The biaxial strain in the (0001) plane at which the strain normal to the plane of Sn3Se5S (R3) reaches −1.85 %, within 0.20 %, is determined from PBE+D3(BJ) calculations performed with VASP. The search was confined to the discrete settings -1.5, -0.75, +0.75 and +1.5 %.

At +0.75 %, a value of −0.86 % is obtained. Because a crystal that is stretched in a plane usually gets thinner across it and the current value was too high, +1.5 % was chosen for the next run, giving −1.80 %. With this value, the target of −1.85 % is reached within the tolerance after two runs, and the search was stopped.